We seek the biaxial strain in the (10-10) plane for which the Fermi velocity of Mn2SeS (P3m1) equals 1.76 ×10⁵ m/s within 0.01 ×10⁵ m/s. The calculations are done with PBEsol using VASP. Runs were possible only at the settings -0.8, 0, +0.8 and +1.6 %.

The starting point is 0 %. It gives 1.73 ×10⁵ m/s. The value is too low. A single run cannot show the trend, so we also run at +1.6 %. That gives 1.65 ×10⁵ m/s.

The last two runs suggest, on a straight line, a setting of about −0.60 %. The closest available choice is −0.8 %, which gives 1.76 ×10⁵ m/s. The result falls within the tolerance. In total, the search took three runs.